### The mean nearest-neighbour distance of HfTiC (Cmmm) as a function of thickness of a film with (010) faces: locating a target value

The question is at which thickness of a film with (010) faces the mean nearest-neighbour distance of HfTiC (Cmmm) reaches 2.1742 Å, within 0.0006 Å. We answer it with PET-OMat-S calculations in UPET. Keep in mind that calculations are possible at 3.8, 7.6, 11.5 and 15.3 Å and at no other settings.

We begin with 3.8 Å, which yields 2.1629 Å. We started at the edge of the range of settings, and the value obtained there falls short of the target. This leaves only one side open. The second step therefore takes 11.5 Å, and the calculation returns 2.1696 Å. The last change helped but did not go far enough. Going on to 15.3 Å gives 2.1739 Å. The target is reached within the tolerance after three runs, and the search is complete.